## Locating the strain along [100] under uniaxial stress at which GaInN2 (Cm) reaches a target transverse strain

For GaInN2 (Cm), we vary the strain along [100] under uniaxial stress until the transverse strain matches -0.40 % within 0.04 %. All runs use PBE in VASP 6.6.1. The available settings are limited to -1.6, -0.8, +0.8 and +1.6 %.

Our starting point is +0.8 %, with a result of -0.21 %.

So far the result is too high. From physics, a crystal that is stretched in one direction usually shrinks across it. This points to +1.6 %, and the run gives -0.42 %.

This lies within the tolerance of the target, and the search ends here.